Ga2PN (P3m1): volume per atom as controlled by biaxial strain in the (0001) plane

The question addressed here is what biaxial strain in the (0001) plane gives Ga2PN (P3m1) a volume per atom of 15.61 Å³, to within 0.04 Å³. Each step is a calculation with PET-OMat-S, carried out in UPET. The available settings are limited to -3, -2, -1 and 0 %.

The first run, at 0 %, gives 16.12 Å³.

The current value is too high, and stretching a crystal usually gives it more volume. The search therefore continued with -1 %, which produced 15.87 Å³.

On a straight-line estimate the target falls at about -2.0 %, so the next run is at the nearest setting, -2 %. It gives 15.64 Å³.

The result falls within the tolerance, which completes the search.